The pressure needed for a given density of Li2CuBi (Heusler)

To find the pressure at which Li2CuBi (Heusler) has a density of 8.831 g/cm³ within 0.090 g/cm³, runs at several settings are calculated with PET-MAD-S 1.6 in UPET 0.3.1. Calculations are available only at 0, 4, 8, 12 and 16 GPa.

The calculation at 0 GPa, the first in the series, gives 7.094 g/cm³. The value found up to this point is too low. Pressure raises the density, so the search moves to 8 GPa, where the result is 8.125 g/cm³. By a linear estimate from the last two runs, the target lies at about 13.5 GPa. The closest setting that can be used is 12 GPa, and it gives 8.527 g/cm³. The last two runs, joined by a straight line, point to about 15.0 GPa. The nearest setting on offer is 16 GPa. It gives 8.887 g/cm³. Since the value is now within the tolerance, no further runs are needed. The search took four runs in all.